## Determination of the biaxial strain in the (010) plane at which Ni2Pd2Si3Ge (Pm) attains a specified density

The aim is a density of 7.27 g/cm³ (tolerance 0.01 g/cm³) for Ni2Pd2Si3Ge (Pm), to be reached by adjusting the biaxial strain in the (010) plane. All runs are carried out with the unnamed code at the PBE level. Only the settings -3.6, -2.4, -1.2 and 0 % can be used for runs.

The search is begun at 0 %, where 7.18 g/cm³ is found. So far the value is too low. It is known that stretching a crystal usually lowers its density, and the search is therefore moved to -1.2 %, where 7.20 g/cm³ results. Since the target was approached but not reached, the search is continued to -3.6 %, where 7.32 g/cm³ is obtained. The last two runs, joined by a straight line, put the target at roughly -2.6 %. The run is made at -2.4 %, the nearest available setting, and gives 7.26 g/cm³. Agreement with the target within the tolerance is reached, and the search is closed, four runs having been made.

The calculations referred to above are collected in the table that follows, listed in sequence.

```
strain (%),density (g/cm³)
0,7.18
-1.2,7.20
-3.6,7.32
-2.4,7.26
```